Setting the density of W7Mo (C2/m) through the choice of biaxial strain in the (001) plane

Target: a density of 17.792 g/cm³ for W7Mo (C2/m), give or take 0.050 g/cm³. The setting to find is the biaxial strain in the (001) plane. Calculations are done with r2SCAN in the unnamed plane-wave code. The available settings are -2.4, -1.2, 0, +1.2 and +2.4 %. There are no runs at any other setting.

The first run is at 0 % and gives 18.084 g/cm³.

Current value: too high. The physics says that stretching a crystal usually lowers its density, so the next setting is +1.2 %, and it yields 17.825 g/cm³. Inside the tolerance. The search finishes after two runs.